The task: among 11 crystals of two elements, find one with a density of 6.8 g/cm³, within 0.2 g/cm³. Each candidate is calculated in turn with LDA in CP2K.

The table lists the known mean atomic mass of each candidate:

```
candidate           mean atomic mass (u)
TiSe (NiAs type)                   63.42
SiC (zinc blende)                  20.05
CaF2 (rutile)                      26.02
Si3C (Cm)                          24.07
GeTe (wurtzite)                   100.11
AlCu (Pmmn)                        45.26
Ti8C5 (R-3m)                       34.08
InSe (rock salt)                   96.90
B6As (R-3m)                        19.97
AsTe (NiAs type)                  101.26
Zr3Al (Cu3Au type)                 75.16
```

For crystals of two elements, earlier results help. When the mean atomic mass is higher, the density is mostly higher as well. The choice follows this trend. Candidate one is CaF2. Its calculated density is 2.8 g/cm³. Too low. We move to a higher mean atomic mass and pick AsTe (101.26 u). The result is 6.8 g/cm³. That is close enough to 6.8 g/cm³. The search ends after two runs.